My question here is which of 14 crystals with the rock-salt structure reaches a band gap of 8.51 eV, with a tolerance of 0.20 eV. I answered it by calculating candidates one after another with PBE0@PBE in GPAW. The geometries come from an earlier relaxation with r2SCAN.

For each candidate the mean atomic mass is already known. It is listed in the following table.

```
candidate  mean atomic mass (u)
BaS                        84.7
KF                         29.0
MgSe                       51.6
SrO                        51.8
NaCl                       29.2
CaSe                       59.5
KCl                        37.3
RbI                       106.2
LiF                        13.0
PbS                       119.6
LiI                        66.9
SrSe                       83.3
LiCl                       21.2
AgCl                       71.7
```

Among crystals with the rock-salt structure, a higher mean atomic mass has mostly gone together with a smaller band gap in earlier results, and I let this guide my choice.

A first calculation, for AgCl, gives 3.12 eV. Too low. The next choice is therefore LiF, with a lower mean atomic mass of 13.0 u. Its result is 12.47 eV. On a linear estimate, the target corresponds to a mean atomic mass of about 37.9 u. Among the candidates not yet tried, KCl is closest with 37.3 u. Its result is 7.25 eV. A straight line through the last two results puts the target at a mean atomic mass of about 31.4 u. Of the remaining candidates, NaCl comes nearest, at 29.2 u, and it gives 7.30 eV. As the value is too low, I went on to LiCl, whose mean atomic mass of 21.2 u is lower. The calculation gives 8.56 eV. That matches the target of 8.51 eV, and the search among the crystals is complete.